## Setting the in-plane stress of Ti (fcc) by biaxial strain in the (110) plane

The goal is the biaxial strain in the (110) plane at which Ti (fcc) has an in-plane stress of 2.531 GPa, to within 0.500 GPa. Each run uses PBE in GPAW. Runs are possible only at -3, -1.5, +1.5 and +3 %.

Start at -1.5 %. This gives -2.692 GPa. The value so far is too low. Since more stretching needs more tensile stress, the next setting is +3 %. It gives 5.133 GPa. A linear estimate from the last two points gives about +1.5 %. We run the closest available setting, +1.5 %, and get 2.652 GPa. This meets the target, 2.531 GPa, within the tolerance. The search took three runs.